Finding a target density among crystals of three elements

The aim was to find, among 11 crystals of three elements, one whose density is 4.1 g/cm³ to within 0.1 g/cm³. I used PBE in GPAW 26.7.0 and calculated one candidate at a time. The table below gives the known mean atomic mass of every candidate.

| candidate | structure | mean atomic mass (u) |
|---|---|---|
| SiGe2Pb | F-43m | 95 |
| Sn4SeS3 | Pm-3m | 81 |
| Nb2SiC | Pmmn | 56 |
| GaInTe3 | R32 | 113 |
| Ge5Te4S | Cm | 91 |
| K2MgF4 | I4/mmm | 25 |
| AlInBi2 | P3m1 | 140 |
| InPb2N | P6_3/mmc | 136 |
| Cs3IBr2 | P-6m2 | 114 |
| Ti3MoSi4 | Pm | 44 |
| VAlB4 | Pmmm | 20 |

For crystals of three elements, earlier results indicate that a higher mean atomic mass mostly goes with a higher density, and I chose the candidates with this in mind. The first candidate is Ge5Te4S, and its density comes out as 5.7 g/cm³. That is too high, so I turned next to a crystal with a lower mean atomic mass: Nb2SiC, whose mean atomic mass is 56 u. It gives 6.6 g/cm³. The rule of thumb failed for Nb2SiC, whose result moved away from the target. The mean atomic mass is not the only factor, so I went on with the search. Since the result is too high, the next candidate has a lower mean atomic mass. I chose VAlB4 (20 u), which gives 4.1 g/cm³. This crystal meets the target of 4.1 g/cm³, and I ended the search here.